The biaxial strain in the (100) plane needed for a target strain normal to the plane in Hg4PbS5 (Imm2)

The question for this entry: at which biaxial strain in the (100) plane does the strain normal to the plane of Hg4PbS5 (Imm2) reach -2.2 %, within 0.2 %? We answer it with PET-OMat-S calculations in UPET 0.3.1. Runs are possible only at -2, -1, +1 and +2 %.

Our first setting is -2 %. It gives 2.2 %. The value so far is too high. Since a crystal that is stretched in a plane usually gets thinner across it, the next setting to try is +1 %, which gives -1.1 %.

A straight line through the last two runs reaches the target at about +2.0 %. The nearest setting we can use is +2 %, and it gives -2.1 %. That meets the target of -2.2 % within the tolerance, so no further runs are needed.

The table below collects every run mentioned so far, kept in the order it was carried out.

| strain (%) | normal strain (%) |
|---|---|
| -2 | 2.2 |
| 1 | -1.1 |
| 2 | -2.1 |